**Screening of crystals of space group P2/m by minimum direct gap**

This section looks for a minimum direct gap of 6.05 eV, to within 0.20 eV, among 12 crystals of space group P2/m. The minimum direct gap of each candidate is computed separately with GLLB-SC in GPAW 26.7.0. The crystal structures were relaxed beforehand with PBE. The known mean atomic mass of the candidates is as follows.

```
candidate     mean atomic mass (u)
TaNbO5                        50.6
ZnGaS2Cl                      46.9
Hf3SiO8                       57.6
Si3GeO8                       23.7
SiGe3O8                       31.2
ZnCdPb6Se8                   128.3
SrCaLi8B4O12                  16.1
RuOsAs4                       98.5
SiSn3O8                       42.7
Ti3SiO8                       25.0
Li6BrF5                       18.0
ZnSnPb6Te8                   153.0
```

Earlier results for crystals of space group P2/m show that those with a higher mean atomic mass mostly have a smaller minimum direct gap. This trend guides the choice of candidates. A first calculation for ZnSnPb6Te8 gives 1.11 eV. The value is too low, so we turn to Hf3SiO8, whose mean atomic mass is lower at 57.6 u. Its result is 5.80 eV. From a straight line through the two latest results, the target corresponds to a mean atomic mass of roughly 52.5 u. Among the remaining crystals, TaNbO5 (50.6 u) is closest. Its result is 4.96 eV. Against the rule of thumb, the value for TaNbO5 departs from the target. The mean atomic mass is therefore only a partial guide, and the search continues. Being below the target, this calls for a lower mean atomic mass. SiGe3O8, at 31.2 u, gives 3.78 eV. Contrary to the rule of thumb, SiGe3O8 lies further from the target. The mean atomic mass alone does not decide the result, and the search goes on. Being below the target, this calls for a lower mean atomic mass. SrCaLi8B4O12, at 16.1 u, gives 8.35 eV. A linear estimate from the last two results places the target near a mean atomic mass of 23.7 u. The closest remaining candidate is Si3GeO8, at 23.7 u, with 5.95 eV. This crystal meets the target of 6.05 eV within the tolerance, and the search stops.